### Matching a prescribed volume per atom within a set of crystals with the spinel structure

Among 13 crystals with the spinel structure, the aim is to find one with a volume per atom of 11.28 Å³, within 0.30 Å³, calculating one candidate at a time with r2SCAN in VASP.

Listed below is the mean atomic mass of each candidate, which is already known.

| candidate | mean atomic mass (u) |
|---|---|
| CdRh2O4 | 54.6 |
| MgGa2O4 | 32.5 |
| MnCr2O4 | 31.8 |
| MgIr2O4 | 67.5 |
| MgIn2O4 | 45.4 |
| Ti2CuS4 | 41.1 |
| Co2NiSe4 | 70.3 |
| Si2GeN4 | 26.4 |
| MnNi2O4 | 33.8 |
| Ag2MoO4 | 53.7 |
| MgAl2O4 | 20.3 |
| LiNb2O4 | 36.7 |
| CaIn2O4 | 47.7 |

The choice of the next candidate draws on earlier results for crystals with the spinel structure: there, a higher mean atomic mass mostly accompanies a larger volume per atom.

With MnCr2O4 as the first candidate, the result is 10.70 Å³.

Too low a result points to a higher mean atomic mass, and MnNi2O4, at 33.8 u, is calculated next, yielding 9.96 Å³.

Contrary to expectation, the value for MnNi2O4 moves away from the target. Clearly mean atomic mass is not the only factor, and the search continues. Next comes Ti2CuS4, chosen for its higher mean atomic mass of 41.1 u because the last result was too low, and it yields 17.74 Å³.

According to a linear estimate from the last two results, the target lies at a mean atomic mass of about 35.0 u. Among those left, LiNb2O4 is nearest (36.7 u) and gives 11.38 Å³.

With this result inside the tolerance, the search among crystals ends after four runs.